Locating a desired band gap among crystals that contain oxygen

The question here is which of 12 crystals that contain oxygen has a band gap of 4.7 eV, within 0.2 eV. I calculated the band gap for one candidate at a time with PBE0@PBE in GPAW. The structures used here had previously been relaxed with r2SCAN. Below, each candidate is listed with its mean atomic mass, which is already known.

```json
[
  {"candidate": "Ba2ZrPbO6", "structure": "Fm-3m", "mean atomic mass (u)": 67},
  {"candidate": "ZrSi2O6", "structure": "C222", "mean atomic mass (u)": 27},
  {"candidate": "SrCaTaGaO6", "structure": "I-4", "mean atomic mass (u)": 47},
  {"candidate": "BaZrO3", "structure": "I4/mcm", "mean atomic mass (u)": 55},
  {"candidate": "HfSnO4", "structure": "Cc", "mean atomic mass (u)": 60},
  {"candidate": "Rb2CdSe2O6", "structure": "R-3m", "mean atomic mass (u)": 49},
  {"candidate": "In6WO12", "structure": "R-3", "mean atomic mass (u)": 56},
  {"candidate": "SiO2", "structure": "C2/c", "mean atomic mass (u)": 20},
  {"candidate": "Cs2O", "structure": "R-3m", "mean atomic mass (u)": 94},
  {"candidate": "HfSn3O8", "structure": "C222", "mean atomic mass (u)": 55},
  {"candidate": "HfSn3O8", "structure": "P2", "mean atomic mass (u)": 55},
  {"candidate": "SnPbSb2Cl2O4", "structure": "Amm2", "mean atomic mass (u)": 70}
]
```

Among crystals that contain oxygen, a higher mean atomic mass has mostly gone with a smaller band gap in earlier results. This guided the choice of candidates.

I began with SiO2, which gave 8.6 eV.

This is too high, so I turned to a crystal with a higher mean atomic mass: Ba2ZrPbO6, whose mean atomic mass is 67 u. It gave 4.6 eV.

That places the crystal within the tolerance, and the search among the candidates ended there.